In this example we wanted to know at which share of Si replaced by Ge the lattice parameter a of Si (diamond) reached 5.4398 Å, within 0.0100 Å. We answered this with PET-OMAD-S calculations in UPET. We could only run calculations at 0, 37.5, 62.5, 75 and 100 %, so we limited the search to these settings.

The first run, at 100 %, gave 5.6715 Å. We had started at one end of the range, and the result there was already too high. Because no setting lay further out on that side, the search could only continue in the other direction. The next run used 62.5 % and returned 5.5674 Å.

A linear estimate from the last two runs put the target near 17 %. We used 0 %, the closest setting we could take, and obtained 5.4335 Å. This met the target of 5.4398 Å within the tolerance, so we stopped.